Target: a density of 13.076 g/cm³ for CrW2CN2 (Amm2), within 0.008 g/cm³. Parameter: strain along [100] under uniaxial stress. Method: PBE in CP2K. Runs are limited to -1, -0.5, 0, +0.5 and +1 %.

The first run, at 0 %, gives 13.142 g/cm³. The last value is too high. Because stretching a crystal usually lowers its density, the search moves to +1 %. The result there is 13.060 g/cm³. The runs at 0 % and +1 % enclose the target. The intermediate setting +0.5 % gives 13.101 g/cm³. The target of 13.076 g/cm³ falls between the results for +0.5 % and +1 %, which are neighbouring settings, but neither result is within the tolerance. No available setting meets the target. The nearest result is 13.060 g/cm³, from +1 %. A straight line between the two results gives 13.076 g/cm³ at about +0.80 %.